## A crystal of required density, sought among crystals of two elements

Candidates are drawn from 9 crystals of two elements, and for each in turn the density is calculated with MACE-MPA-0+D3(BJ) in MACE 0.3.16. The aim is a value of 3.458 g/cm³, within 0.100 g/cm³. The known mean atomic masses of the candidates are as follows.

```
candidate,mean atomic mass (u)
InN (wurtzite),64
GaS (P6_3/mmc),51
CdS2 (Pa-3),59
ScN (zinc blende),29
BeCl2 (Ibam),27
AlN (P6_3/mmc),20
PbI2 (R-3m),154
Gd2O3 (P-3m1),72
GaS (P6_3mc),51
```

In earlier results for crystals of two elements, those with a higher mean atomic mass have mostly shown a higher density. The search makes use of this.

CdS2 is taken first. Its density is 4.661 g/cm³. The result exceeds the target. The next candidate is therefore ScN, whose mean atomic mass is lower at 29 u, and it yields 3.399 g/cm³. That result is within the tolerance, and this crystal is therefore the one sought.